Setting the mean nearest-neighbour distance of Sb2Te3 (single layer) through the share of Te replaced by S

The task is set for Sb2Te3 (single layer). At which share of Te replaced by S does its mean nearest-neighbour distance come to 2.603 Å, within 0.030 Å? Calculations with LDA in VASP are used to answer this. Available settings: 0, 33.3, 50, 91.7 and 100 %. No other settings can be run.

A first run at 100 % gives 2.505 Å. Too low a value was returned by the first run. That run had been made at an extreme setting. For this reason the remaining candidates all lie on one side, and 91.7 % is taken next. The result is 2.530 Å. A straight line through the last two results points to about 67.5 %. The closest available setting, 50 %, gives 2.672 Å. Between 50 % and 91.7 %, no further settings are available. The target of 2.603 Å falls between their results, but neither is within the tolerance. The closer value, 2.672 Å, is given by 50 %. By a straight line between the two results, the target would be reached at about 70.3 %.